Which biaxial strain in the (0001) plane gives Pb2SbBr (P3m1) the wanted density

At which biaxial strain in the (0001) plane does the density of Pb2SbBr (P3m1) come to 6.300 g/cm³, within 0.005 g/cm³? This was answered with PBE calculations in CP2K. Runs were possible only at -0.75, 0, +0.75 and +1.5 %.

Run 1 was made at 0 % and gave 6.367 g/cm³.

The value so far was too high. Since stretching a crystal usually lowers its density, the next run used +0.75 %, which gave 6.332 g/cm³.

From a straight line through the last two points, the target lay at about +1.44 %. A run at the nearest available setting, +1.5 %, returned 6.298 g/cm³.

That met the target of 6.300 g/cm³ within the tolerance, which closed the search.